At which biaxial strain in the (100) plane does the maximum zone-centre phonon frequency without LO shift of Ba2TaGaO6 (P4/mmm) come to 734.36 cm⁻¹, within 3.00 cm⁻¹? This is determined with PBEsol in the unnamed code. Calculations are available for -1.2, 0, +1.2 and +2.4 % only.

The first calculation, at 0 %, results in 707.17 cm⁻¹. The value falls short of the target, but the direction of change cannot be told from a single run. A further run at -1.2 % gives 733.27 cm⁻¹. The target is thus met within the tolerance after two runs.